This section looks for a crystal among 13 crystals that contain palladium whose density is 9.34 g/cm³, give or take 0.10 g/cm³. Candidates are calculated one by one with optB86b-vdW in VASP. The mean atomic mass is already known for each candidate and is listed below.

| candidate | structure | mean atomic mass (u) |
|---|---|---|
| CuPd | CsCl type | 85.0 |
| NiPdGe2 | Pmn2_1 | 77.6 |
| Pd3TeSe5 | P3m1 | 93.5 |
| CaPd | CsCl type | 73.2 |
| Zn2NiPd | Pmmm | 74.0 |
| AlPd | P2_13 | 66.7 |
| InPd | CsCl type | 110.6 |
| Zr2FePd3 | R-3m | 92.9 |
| MnPd | P4/mmm | 80.7 |
| InNiAgPd | P3m1 | 97.0 |
| FePd | CsCl type | 81.1 |
| Au5Pd | R32 | 181.9 |
| LiMgHgPd | F-43m | 84.6 |

For crystals that contain palladium, a higher mean atomic mass has mostly gone along with a higher density in earlier results. That trend guides which candidate to try.

1. First up is InNiAgPd, which gives 9.96 g/cm³.
2. Since the result is above the target, the next candidate should have a lower mean atomic mass. We pick Zr2FePd3 (92.9 u), which gives 9.32 g/cm³.

That settles it: this is the crystal the search set out to find.